Search over biaxial strain in the (001) plane for the wanted density of ZnS (zinc blende)

The question for ZnS (zinc blende) is at which biaxial strain in the (001) plane its density reaches 3.933 g/cm³, within 0.008 g/cm³. We are answering it with PBE calculations in VASP. We can carry out the calculations at -2.4, -1.2, 0, +1.2 and +2.4 %, and at no other settings.

First up is the run at 0 %, which gives 4.009 g/cm³. So far the result is too high. Since stretching a crystal usually lowers its density, we moved to +2.4 % next, and that gave 3.934 g/cm³. We are now within the tolerance of the target, so no further runs are needed. In total the search took two runs.